### Si3N4 (P31c): choosing the biaxial strain in the (0001) plane to reach a given volume per atom

Calculations with VASP 6.6.1 at the PBEsol level were used to find the biaxial strain in the (0001) plane for which the volume per atom of Si3N4 (P31c) lies within 0.020 Å³ of 10.320 Å³. I could run the calculations only at the following settings: -2.25, -1.5, -0.75 and 0 %.

The starting point was 0 %, where the value came out as 10.532 Å³. It is known that stretching a crystal usually gives it more volume. Because the current value was too high, this pointed to -1.5 % as the next setting, and the run there gave 10.312 Å³.

Since this value lies within the tolerance, no further runs were needed, and the search took two runs in total. Interpolating between the runs, exactly 10.320 Å³ would be reached at about -1.445 %.